## Finding a target minimum direct gap among crystals of space group Pm

Candidates: 12 crystals of space group Pm. Target: a minimum direct gap of 0.921 eV, within 0.080 eV. Method LDA, code GPAW, one candidate per run. Earlier calculations give the formation energy of each candidate:

| candidate | formation energy (eV/atom) |
|---|---|
| ZrSi5N8 | -1.336 |
| Mg3Cd4HgTe8 | -0.509 |
| Zn5CdHg2Te8 | -0.316 |
| Na2H2SeO | -1.012 |
| Mg3Cd4HgS8 | -0.950 |
| Al2Ga2As3P | -0.407 |
| Al2In2SbAs3 | -0.264 |
| Zn5CdHg2S8 | -0.701 |
| Al2In2As3P | -0.353 |
| Hf5GeN8 | -1.492 |
| Mg3Cd4HgSe8 | -0.759 |
| Hf3Ge3N8 | -0.930 |

For crystals of space group Pm, previous results link a higher formation energy to a smaller minimum direct gap in most cases, which informs the next choice.

The search starts with Al2In2SbAs3, which gives 0.356 eV.

This is too low, so the next candidate has a lower formation energy: Mg3Cd4HgTe8, with -0.509 eV/atom. It gives 0.828 eV.

The straight line through the last two results reaches the target at a formation energy of about -0.557 eV/atom, and Zn5CdHg2S8 (-0.701 eV/atom) is closest among those left. It gives 0.899 eV.

This crystal meets the criterion, so no further candidates are checked.